## Dependence of the density of CoNiCu (C2) on biaxial strain in the (010) plane

This section finds, by PBEsol calculations in VASP, the biaxial strain in the (010) plane at which the density of CoNiCu (C2) comes within 0.02 g/cm³ of 9.39 g/cm³. Calculations are available only at -4.5, -3, -1.5 and 0 %.

Run 1: −1.5 %, result 9.55 g/cm³. It is known that stretching a crystal usually lowers its density. As the value so far is too high, the search continued with 0 %. The result was 9.38 g/cm³.

This meets the target within the tolerance. No further runs were made. An interpolated estimate of the setting for exactly 9.39 g/cm³ is −0.09 %.